Search over strain along [0001] under uniaxial stress for a target volume per atom of Ta4Fe2IrOs (R-3m)

This search looks for the strain along [0001] under uniaxial stress that gives Ta4Fe2IrOs (R-3m) a volume per atom of 15.618 Å³ ± 0.009 Å³. The runs are made with PET-OMat-S in UPET. Results can be obtained at -3.6, -2.4, -1.2 and 0 % only.

The first run is at −2.4 % and gives 15.499 Å³. So far the value is too low. It is known that stretching a crystal usually gives it more volume. This points to −1.2 % as the next setting. The result is 15.559 Å³. Joined by a straight line, the last two runs reach the target at about 0.0 %. So the next run is at 0 %, the nearest setting available. It gives 15.618 Å³. This is within the tolerance of the target. The search ends with three runs in total.